In this exercise we ask at which pressure the change in volume per atom of Si (diamond) reaches -7.31 %, within 0.40 %. We answer the question with spline MEAM calculations in LAMMPS 22 Jul 2025. For this task, the runs have been set up at 2, 4, 6 and 8 GPa and at no other settings.

The first calculation, at 4 GPa, yields -4.74 %. Because the result is too high and a single run says nothing about the direction, we add a run at 8 GPa. The result is -10.41 %. The linear estimate based on the last two runs is about 5.8 GPa. Since 6 GPa is the nearest setting we have, we run there and find -7.40 %. Since the value now falls within the tolerance, no further runs are needed, and the search finishes after three runs.